Using PBE in FLEUR MaX-R8.1, candidates from 9 crystals of three elements are calculated one after the other until one has an effective electron mass within 0.020 mₑ of 0.090 mₑ. The geometries used here come from an earlier relaxation with PBEsol. The table below collects the minimum direct gap of each candidate, known from previous calculations.

| candidate | minimum direct gap (eV) |
|---|---|
| Cd4TeS3 (P-43m) | 0.75 |
| BaTiO3 (cubic perovskite) | 1.93 |
| SrMg2N2 (P-3m1) | 1.89 |
| CsLuF4 (R-3m) | 6.46 |
| LuYO3 (I4/mcm) | 1.89 |
| LuTeF (R-3m) | 0.80 |
| Ga2InN3 (P3m1) | 0.51 |
| CaZnO2 (R-3m) | 3.19 |
| MgGeO3 (R-3) | 4.15 |

For crystals of three elements, past results show a larger minimum direct gap usually together with a larger effective electron mass. Candidates are picked accordingly. Starting with CaZnO2, the result is 0.315 mₑ. The result lies above the target, so the search moves to a smaller minimum direct gap. SrMg2N2, at 1.89 eV, gives 0.201 mₑ. The linear estimate from the last two results is a minimum direct gap of about 0.62 eV. Of the crystals left, Ga2InN3, at 0.51 eV, is nearest, and it gives 0.081 mₑ. This is the crystal we were looking for, so the search stops here.